Selecting among crystals that contain tin by band gap

The search covers 8 crystals that contain tin and stops at one whose band gap is 1.9 eV, within 0.1 eV. Calculations use PBE in SIESTA 5.4.2, one candidate per run. The known mean atomic mass of the candidates is as follows.

```
candidate  structure  mean atomic mass (u)
Mg2SiSnO6         R3                    29
Ni6Sn2B        P-62m                    67
SiGe4SnN8        R3m                    39
KSn2I5        I4/mcm                   114
Si2Sn         I4/mmm                    58
Ta2GeSnO8        I-4                    57
La2ZnSnO6        R-3                    56
Ni2AuSn      Heusler                   108
```

The choice of candidate follows a trend from earlier results for crystals that contain tin: where the mean atomic mass is higher, the band gap is mostly smaller.

1. The first run, for Ni2AuSn, yields a band gap of 0.0 eV.
2. Since the value is below the target, a crystal with a lower mean atomic mass is chosen next. This is Si2Sn, at 58 u, and it gives 0.0 eV.
3. To raise the result, the search moves to a lower mean atomic mass, choosing Mg2SiSnO6 (29 u). Its result is 3.0 eV.
4. From the last two results, a linear estimate puts the target at about 40 u in mean atomic mass. Among those left, SiGe4SnN8 is nearest at 39 u, and its result is 1.3 eV.

Result of the search: no match. Over four runs, the computed values together with the search rule have placed the expected mean atomic mass between 29 u and 39 u, and no untried candidate is in that range. The closest value obtained is 1.3 eV for SiGe4SnN8.